We are looking for a crystal among 10 crystals of space group P4/mmm with a volume per atom of 11.451 Å³, give or take 0.700 Å³. Each candidate is calculated in turn with PBEsol in VASP.

Known mean atomic mass of the candidates:

| candidate | mean atomic mass (u) |
|---|---|
| RbZn4As3 | 71.5 |
| TaNbO4F2 | 47.0 |
| In4NiAu | 119.2 |
| Sn4Te2SeS | 105.1 |
| Ti2ZnNi | 55.0 |
| HfTaGe2 | 126.2 |
| K2NbVO6 | 31.8 |
| MnFeCo2 | 57.2 |
| CsVO2 | 54.0 |
| SnSb | 120.2 |

Among crystals of space group P4/mmm, a higher mean atomic mass has mostly gone together with a larger volume per atom in earlier results, which helps guide the choice here.

1. The first candidate, Sn4Te2SeS, gives 28.274 Å³.
2. That is too high. The next candidate, K2NbVO6, has a lower mean atomic mass (31.8 u) and gives 11.819 Å³.

This crystal meets the target of 11.451 Å³ within the tolerance, and the search ends.